At what pressure does the lattice parameter a of RbI (rock salt) reach 6.978 Å, within 0.030 Å? This is determined by calculations with r2SCAN in GPAW. Runs can be carried out at the following settings only: 0, 1.5, 3 and 4.5 GPa.

The first run, at 4.5 GPa, gives 6.857 Å.

As pressure usually shortens the lattice parameters, and the present result is too low, the setting 1.5 GPa lies on the appropriate side. Its run gives 7.144 Å.

From a straight line through the last two points, about 3.2 GPa is expected to meet the target. The nearest setting is 3 GPa, and it gives 6.980 Å.

The target is 6.978 Å, and this result falls within the tolerance. The search ends after three runs.

For reference, the runs are collected in the following table in the order carried out.

| pressure (GPa) | a (Å) |
|---|---|
| 4.5 | 6.857 |
| 1.5 | 7.144 |
| 3 | 6.980 |